Which thickness of a film with (11-20) faces gives VN (WC type) a mean nearest-neighbour distance of 1.993 Å within 0.002 Å? Runs with SevenNet-l3i5 in SevenNet 0.13.0 answer this. Runs are possible only at 5.4, 6.8, 8.1 and 9.5 Å.

Starting at 5.4 Å, the result is 1.947 Å. With the value from the extreme setting too low, the search moves inward to 8.1 Å, which gives 1.997 Å. Since the target falls between the runs at 5.4 Å and 8.1 Å, 6.8 Å is next. It gives 1.993 Å. The search is complete after three runs, as this result lies within tolerance.